The aim is to find the biaxial strain in the (0001) plane at which the volume per atom of Al (P6_3/mmc) comes to 16.35 Å³, within 0.03 Å³, using PET-MAD-S 1.6 calculations in UPET. Calculations can be carried out only at the following settings: 0, +0.75, +1.5 and +2.25 %.

Starting at 0 %, the result is 15.99 Å³. Physically, stretching a crystal usually gives it more volume. The value so far being too low, the next run uses +1.5 % and produces 16.26 Å³.

From a linear estimate through the last two runs, the target lies near +2.00 %. The run at +2.25 %, the closest available, gives 16.41 Å³. Since +1.5 % and +2.25 % are adjacent settings whose results enclose the target of 16.35 Å³, no further setting can be tried, and neither result is within the tolerance. The closest value is 16.41 Å³, from +2.25 %. By linear interpolation, the target would be reached at about +1.95 %.